Finding a crystal with a chosen density among crystals of space group R-3m

Calculations with PET-OMat-S in UPET are made for one candidate after another, to find which of 9 crystals of space group R-3m has a density of 4.358 g/cm³ within 0.300 g/cm³.

The following table lists the mean atomic mass of each candidate, which is already known.

```
candidate,mean atomic mass (u)
AlGa3H12,15.5
Li4TaRh3O8,40.3
Ta2Nb3,128.1
Ti8C5,34.1
TlAuO2,108.3
Nb4W3,131.9
Co3Cu3Sn2,75.6
ZrTiC2,40.8
Li4InAuGe2,60.6
```

Earlier results for crystals of space group R-3m show that those with a higher mean atomic mass mostly have a higher density. This guides the choice of candidates. The first candidate is ZrTiC2, whose density comes out as 5.814 g/cm³. As the value is above the target, AlGa3H12 is tried next, having a lower mean atomic mass (15.5 u). It yields 2.066 g/cm³. A linear estimate places the target at a mean atomic mass of about 31.0 u. Among the remaining candidates, Ti8C5 is nearest with 34.1 u, and its result is 4.548 g/cm³. The crystal therefore meets the requirement, and the search stops after three runs.